Here the aim was a band gap of 2.70 eV, within 0.20 eV, among 8 crystals that contain lanthanum. Each candidate was calculated in turn at the LDA+U level in the unnamed code. Known values of the mean atomic mass for all candidates are given in the following table.

| candidate | mean atomic mass (u) |
|---|---|
| La2MgGeO6 (R-3) | 47.1 |
| LaNbC2 (R-3m) | 64.0 |
| KLaHf2O6 (Fm-3m) | 63.1 |
| LaGa3 (Cu3Au type) | 87.0 |
| La2MgHfO6 (R-3) | 57.7 |
| La2MgTiO6 (R-3) | 44.6 |
| La2MgSiO6 (R-3) | 42.6 |
| KLaZr2O6 (Fm-3m) | 45.6 |

Among crystals that contain lanthanum, a higher mean atomic mass has mostly gone with a smaller band gap in earlier results. The search was guided by this relation. The first candidate, La2MgTiO6, gives a band gap of 3.62 eV. With the value above the target, we turned to La2MgGeO6, whose mean atomic mass is higher at 47.1 u, giving 4.37 eV. For La2MgGeO6, the value departs from the target despite the rule of thumb, showing that the mean atomic mass is not all that matters. We proceeded with the search. Next, KLaHf2O6 was chosen for its higher mean atomic mass of 63.1 u, since the previous value was too high. It yields 2.74 eV. This crystal is therefore the one sought, and the search ended after three runs.